Using PET-MAD-S 1.6 in UPET, we look for the strain along [11-20] under uniaxial stress that brings the density of TaSi3C4 (P3m1) to 5.655 g/cm³, within 0.010 g/cm³. The set of allowed settings is limited to -3, -1.5, 0, +1.5 and +3 %.

The search begins with a run at 0 %, which gives 5.763 g/cm³.

At this point the value is too high. It is known that stretching a crystal usually lowers its density, so the search moves to +3 %. The result there is 5.656 g/cm³. This meets the tolerance, and the search finishes.